Which of these 14 crystals that contain tantalum has an elastic constant C44 of 117.27 GPa, within 5.00 GPa? We calculate the elastic constant C44 one candidate at a time, using PET-OMat-S in UPET 0.3.1.

Earlier runs already give the formation energy for all candidates. See the table.

| candidate | formation energy (eV/atom) |
|---|---|
| TaMnP (P4/nmm) | −0.73 |
| Ti4TaN5 (P-6m2) | −1.44 |
| Ta2Ge2SnC (I-4m2) | 0.25 |
| TaNbCN (P6_3mc) | −0.82 |
| TaNb4C5 (P-6m2) | −0.16 |
| TaSiC2 (P-4m2) | 0.15 |
| Ta2NbP3 (P-3m1) | −0.47 |
| TiTa2NbCo8 (P3m1) | −0.23 |
| Ta2VC3 (I4/mmm) | −0.56 |
| TiTa5C6 (P-3m1) | −0.70 |
| TiTaAlRu (P4mm) | −0.33 |
| YTaBe2Si2 (P-3m1) | −0.52 |
| TaVC2 (P4/mmm) | −0.52 |
| TaSbS8 (P422) | −0.23 |

Earlier results for crystals that contain tantalum show that a higher formation energy mostly goes with a lower elastic constant C44. This guides the choice.

Run 1 is Ti4TaN5. The elastic constant C44 comes out at 128.09 GPa. The result is above target. We move to a higher formation energy and pick TaNbCN (−0.82 eV/atom). Result: 155.23 GPa. For TaNbCN the result moved away from the target. The formation energy is a rough guide only. We continue. We are above the target and move to a higher formation energy: TaVC2, at −0.52 eV/atom, yields 157.74 GPa. TaVC2 breaks the rule of thumb. Its result is further from the target, so the formation energy alone is not enough. The search continues. To lower the result, a candidate with a higher formation energy is selected: TiTa2NbCo8 (−0.23 eV/atom), giving 70.59 GPa. The last two results, on a straight line, point to a formation energy of about −0.39 eV/atom. TiTaAlRu (−0.33 eV/atom) is nearest and gives 80.21 GPa. Too low. We choose Ta2NbP3, with a lower formation energy of −0.47 eV/atom. It gives 116.95 GPa. This crystal fits the target 117.27 GPa. The search ends here, after six runs.